### Searching crystals that contain magnesium for a chosen minimum direct gap

Here are 13 crystals that contain magnesium. We want one whose minimum direct gap comes to 1.9 eV, within 0.2 eV. Candidates are calculated one after another with B3LYP in VASP. A separate method, r2SCAN, was used to relax the structures first.

The following table lists the known mean atomic mass of each candidate:

```json
[
  {"candidate": "MgCdTe2", "structure": "P3m1", "mean atomic mass (u)": 98},
  {"candidate": "MgCdTe2", "structure": "Pmc2_1", "mean atomic mass (u)": 98},
  {"candidate": "Mg4CdO5", "structure": "I-4m2", "mean atomic mass (u)": 29},
  {"candidate": "MgS", "structure": "P6_3mc", "mean atomic mass (u)": 28},
  {"candidate": "Mg5HgTe3S3", "structure": "P3m1", "mean atomic mass (u)": 67},
  {"candidate": "SrMgTe2", "structure": "R-3m", "mean atomic mass (u)": 92},
  {"candidate": "MgSc4ZnSe8", "structure": "F-43m", "mean atomic mass (u)": 64},
  {"candidate": "CaMgC2O6", "structure": "R-3", "mean atomic mass (u)": 18},
  {"candidate": "Mg2ZnCd2HgTe6", "structure": "C2", "mean atomic mass (u)": 109},
  {"candidate": "Mg3Sc2Al3InO12", "structure": "Cm", "mean atomic mass (u)": 26},
  {"candidate": "Mg2TeS", "structure": "Cm", "mean atomic mass (u)": 52},
  {"candidate": "Mg8TeSe3S4", "structure": "P3m1", "mean atomic mass (u)": 43},
  {"candidate": "Mg4Te3Se", "structure": "P-4m2", "mean atomic mass (u)": 70}
]
```

Among crystals that contain magnesium, a higher mean atomic mass usually goes with a smaller minimum direct gap. The search uses this as a guide. The first candidate is Mg2TeS. Its minimum direct gap comes out at 3.9 eV. The result is too high. The next pick is SrMgTe2, with a higher mean atomic mass of 92 u. It returns 3.2 eV. That is too high, so the next candidate should have a higher mean atomic mass. The choice is Mg2ZnCd2HgTe6, whose mean atomic mass is 109 u. It gives 2.0 eV. That result is close enough to the target of 1.9 eV. The search ends with this crystal.